**Biaxial strain in the (001) plane as a handle on the volume per atom of Hf3SnO8 (Amm2)**

Here's the question: at which biaxial strain in the (001) plane does the volume per atom of Hf3SnO8 (Amm2) reach 11.819 Å³, to within 0.030 Å³? We answer it with PET-MAD-S 1.6+D3(BJ) calculations in UPET. The runs available to us cover 0, +1.2, +2.4 and +3.6 %, and nothing in between.

The first run, at 0 %, gives 11.127 Å³. With the value too low, and given that stretching a crystal usually gives it more volume, the next setting to try is +1.2 %. It gives 11.341 Å³. A linear estimate from the last two runs points to about +3.9 %. Taking the nearest available setting, +3.6 %, we get 11.801 Å³. Close enough to 11.819 Å³, and the search ends after three runs.